Runs with PET-OMAD-S in UPET are used to find the biaxial strain in the (0001) plane at which Hf3Ti2N5 (R-3m) reaches a volume per atom of 10.486 Å³. A deviation of up to 0.010 Å³ is accepted. We can run at -2.25, -1.5, -0.75 and 0 %. No other settings are possible.

First run: at 0 %, the value is 10.558 Å³. The current value is too high. The next setting follows from physics, because stretching a crystal usually gives it more volume. We choose -1.5 %. It yields 10.399 Å³.

A straight line through the last two runs reaches the target at about -0.68 %. The nearest available setting is -0.75 %. It gives 10.480 Å³. This is within the tolerance of the target, 10.486 Å³. The search ends here, after three runs.

The runs appear below in the order in which they were carried out.

```
strain (%),volume per atom (Å³)
0,10.558
-1.5,10.399
-0.75,10.480
```